**Screening of crystals of space group Pm for a given transverse speed of sound**

Among 11 crystals of space group Pm, we seek one with a transverse speed of sound of 4.144 km/s within 0.080 km/s. The calculations use PET-OMat-S as implemented in UPET 0.3.1, one candidate at a time.

Each candidate is listed with its known mean atomic mass.

| candidate | mean atomic mass (u) |
|---|---|
| Si7Sn | 39.41 |
| YScGa2N4 | 41.17 |
| HfTiNb2Si4 | 65.56 |
| TiTa2Nb3C6 | 63.38 |
| Ni2PdRuGe4 | 76.92 |
| V3Ni4Si | 51.96 |
| Cr2Pd3Pt5 | 139.87 |
| Ni4PdPt3Si8 | 71.94 |
| Ni6PtIrSi8 | 60.26 |
| AlGa3InSb5 | 95.98 |
| TiNiIr2Si4 | 75.42 |

The choice of candidates follows a trend in earlier results for crystals of space group Pm. There, a higher mean atomic mass mostly comes with a lower transverse speed of sound. The first candidate is Cr2Pd3Pt5. Its transverse speed of sound comes out as 2.229 km/s. The result undershoots. A lower mean atomic mass should help, so we take Ni2PdRuGe4 (76.92 u). It returns 2.295 km/s. Since the value is below the target, we try YScGa2N4, with a lower mean atomic mass of 41.17 u. This gives 2.803 km/s. The result is too low. We therefore pick a crystal with a lower mean atomic mass: Si7Sn, at 39.41 u. It gives 4.108 km/s. It matches 4.144 km/s within the tolerance. The search ends after four runs.